**Mean nearest-neighbour distance of TiNb2VO8 (Pmmm) as a function of biaxial strain in the (001) plane**

The search described here concerns the biaxial strain in the (001) plane at which the mean nearest-neighbour distance of TiNb2VO8 (Pmmm) attains 2.009 Å, allowing a deviation of 0.003 Å. It relies on calculations with PBEsol, run in VASP. Only the settings -1.5, 0, +1.5 and +3 % are accessible to calculation.

At +1.5 %, the first run produces a value of 1.998 Å.

It is known that stretching a crystal usually moves its atoms apart. As the value at this stage is too low, the search proceeds to +3 %, which gives 2.008 Å. This value lies within the tolerance, and the search concludes.